Here the question is which of 14 crystals of space group R3 that contain oxygen reaches a minimum direct gap of 3.8 eV, within 0.2 eV. The candidates are calculated with SCAN in VASP, one at a time. Before these calculations, the structures had been relaxed with another method, PBEsol.

The mean atomic mass is already known for every candidate and is listed in the table below.

| candidate | mean atomic mass (u) |
|---|---|
| Sc2AlGaO6 | 28.26 |
| BaFe2SnO6 | 46.37 |
| InNi2SbO6 | 45.00 |
| SiGeSn2O6 | 43.41 |
| ZnCdSi2O6 | 33.00 |
| LuGa2InO6 | 52.52 |
| AlFe2BiO6 | 44.36 |
| Na2ZrMoO6 | 32.91 |
| ScAlGaInO6 | 35.25 |
| NaTiSnBiO6 | 49.45 |
| Na2HfMoO6 | 41.64 |
| BaZrFe2O6 | 43.62 |
| Mg2SiGeO6 | 24.53 |
| LiSn2BiO6 | 54.93 |

Among crystals of space group R3 that contain oxygen, earlier results show a general pattern: where the mean atomic mass is higher, the minimum direct gap is mostly smaller. This helps guide the search. The first candidate is BaZrFe2O6, with a minimum direct gap of 1.8 eV. Below the target: a lower mean atomic mass is needed, and Sc2AlGaO6, at 28.26 u, gives 5.4 eV. A linear estimate from the two most recent results suggests a mean atomic mass of roughly 35.09 u. The closest candidate left is ScAlGaInO6, at 35.25 u, which yields 3.7 eV. This crystal therefore meets the target, and the search stops after three runs.